Search over biaxial strain in the (0001) plane for a target minimum direct gap of Zn2CdHgS4 (P3m1)

The aim is a minimum direct gap of 0.728 eV for Zn2CdHgS4 (P3m1), within 0.004 eV, and the biaxial strain in the (0001) plane needed for it is determined by calculation (PBE+D3, GPAW). Relaxation of the crystal structures was carried out earlier with r2SCAN. The choice of setting is confined to -2, -1, 0, +1 and +2 %, as runs cannot be performed anywhere else.

A first run was made at 0 %, giving 0.711 eV. The result is too low. Since one run does not show which way to go, a second run was made at -2 %, giving 0.645 eV. Since the last step moved away from the target, a run on the other side, at +1 %, was made and gave 0.730 eV. As the target is reached within the tolerance, the search is stopped. Three runs were made in all. Interpolation between the runs places the exact value of 0.728 eV at about +0.89 %.